# Finding the pressure that gives TiNb2WO8 (Cm) a chosen lattice parameter b

The target is a lattice parameter b of 3.967 Å for TiNb2WO8 (Cm), with a tolerance of 0.002 Å. We vary the pressure and calculate each setting with PBEsol in the unnamed plane-wave code. Keep in mind that calculations can be run only at 0, 3, 6 and 9 GPa, so the answer has to be one of these settings.

At 0 GPa, the first calculation gives 3.993 Å. The result so far is too high, and pressure usually shortens the lattice parameters. On that basis the search continues with 6 GPa, which returns 3.966 Å. The result lies within the tolerance, which completes the search after two runs.